At what biaxial strain in the (001) plane does the mean nearest-neighbour distance of CoPd3Si3Ge (Pm) reach 2.394 Å, within 0.001 Å? Calculations with PBE in CP2K 2026.2 answer the question. The calculations could be run only at -1, 0, +1 and +2 %.

A first run at 0 % returns 2.398 Å. A known effect guides the next step: stretching a crystal usually moves its atoms apart. The value so far is too high. So the search moves to -1 %. That run gives 2.395 Å. That counts as a match for 2.394 Å. The search stops after two runs.